At which biaxial strain in the (010) plane does the band gap of AlGaIn6S8 (Amm2) come to 1.51 eV, within 0.02 eV? Calculations with GLLB-SC in GPAW 26.7.0 give the answer. The structures used here are not relaxed with the same method. They were relaxed earlier with r2SCAN. Calculations are available only at the following settings: -2.4, -1.2, 0, +1.2 and +2.4 %.

Starting at 0 %, we obtain 1.63 eV. That is too high, and one run alone does not show which way to go, so a second run is made at −2.4 %. It gives 1.38 eV. A straight line through the two latest points meets the target at roughly −1.2 %, so the next run is at the nearest available setting, −1.2 %. It yields 1.52 eV. This is within the tolerance, so the search stops here.